My aim was to find the pressure for which the lattice parameter c of NiRuSi4 (R-3m) comes to 19.259 Å with an accuracy of 0.010 Å. I did this with PET-OMat-S in UPET. Runs were possible only at 0, 1.5, 3, 4.5 and 6 GPa, so I had to choose from these values.

I began with a run at 1.5 GPa, which gave 19.401 Å. Because pressure usually shortens the lattice parameters, and my value was too high, I tried 3 GPa next and obtained 19.347 Å.

A linear estimate from the last two runs put the target at about 5.4 GPa. I could not use that value exactly, so I ran 6 GPa instead and obtained 19.263 Å. The result is within the tolerance, which ended the search after three runs.